### Finding the biaxial strain in the (001) plane at which RbAgO (I4/mmm) reaches a chosen density

Using SIESTA 5.4.2 with PBE, several runs were made to find the biaxial strain in the (001) plane at which RbAgO (I4/mmm) has a density of 4.600 g/cm³, allowing a difference of 0.005 g/cm³. Only a fixed set of settings is available for the runs, namely -1.5, -1, -0.5 and 0 %.

Starting at -1 %, the calculated value is 4.565 g/cm³.

Because stretching a crystal usually lowers its density, and the value at this point is too low, it makes sense to move to -1.5 %. This run gave 4.598 g/cm³. This is within the tolerance of the target, so the search ends here.